Which biaxial strain in the (0001) plane brings Mo2TeSe3 (P3m1) to the target minimum direct gap?

Using LDA in SIESTA, we look for the biaxial strain in the (0001) plane at which Mo2TeSe3 (P3m1) has a minimum direct gap of 0.852 eV, give or take 0.010 eV. The geometries come from an earlier relaxation with rev-vdW-DF2. The workflow supports runs at -0.8, 0, +0.8 and +1.6 % and at no other settings.

We start at 0 %, which gives 1.005 eV. That is too high, and one run does not tell us which way to go, so we try a second run at +0.8 %. It gives 0.924 eV.

A straight line through the last two runs reaches the target at about +1.51 %. The nearest available setting is +1.6 %, which gives 0.851 eV. With that, the result is within the tolerance and the search is done.